Task: search 12 crystals that contain nitrogen for a maximum zone-centre phonon frequency without LO shift of 675.74 cm⁻¹ within 10.00 cm⁻¹, running PBEsol in VASP 6.6.1 for one candidate at a time. For each candidate, the mean atomic mass is given:

<table>
<tr><th>candidate</th><th>structure</th><th>mean atomic mass (u)</th></tr>
<tr><td>Nb2WCN2</td><td>Amm2</td><td>68</td></tr>
<tr><td>Ba2BrN</td><td>R-3m</td><td>92</td></tr>
<tr><td>Sc2AlN3</td><td>I-4m2</td><td>26</td></tr>
<tr><td>Li3N</td><td>ReO3 type</td><td>9</td></tr>
<tr><td>TaMoCN</td><td>P4/mmm</td><td>76</td></tr>
<tr><td>Zr2Nb2CN</td><td>P4mm</td><td>66</td></tr>
<tr><td>Nb2CN</td><td>P4/mmm</td><td>53</td></tr>
<tr><td>YAlN2</td><td>P-3m1</td><td>36</td></tr>
<tr><td>Hf3C2N</td><td>I4/mmm</td><td>96</td></tr>
<tr><td>Cu2CN2</td><td>I4/mmm</td><td>33</td></tr>
<tr><td>Sr2N</td><td>R-3m</td><td>63</td></tr>
<tr><td>YScN2</td><td>P-4m2</td><td>40</td></tr>
</table>

Earlier results for crystals that contain nitrogen show that a higher mean atomic mass mostly goes with a lower maximum zone-centre phonon frequency without LO shift. This guides the choice.

Candidate 1 is Nb2WCN2, which gives 651.89 cm⁻¹. To bring the value up, we choose a lower mean atomic mass. Zr2Nb2CN has 66 u and gives 563.31 cm⁻¹. The value for Zr2Nb2CN is further off than before, against the rule of thumb. Mean atomic mass is not all that matters, and the search continues. To bring the value up, we choose a lower mean atomic mass. Sr2N has 63 u and gives 359.55 cm⁻¹. Sr2N goes the wrong way, contrary to the rule of thumb. So mean atomic mass is not the whole story. We go on. To bring the value up, we choose a lower mean atomic mass. YScN2 has 40 u and gives 577.68 cm⁻¹. A linear estimate places the target at about 30 u in mean atomic mass. Of the remaining crystals, Cu2CN2 (33 u) is nearest. Result: 1973.29 cm⁻¹. The last two results, on a straight line, meet the target at a mean atomic mass of about 40 u. Nearest among those left: YAlN2, 36 u, giving 670.95 cm⁻¹. This is the crystal sought, found after six runs.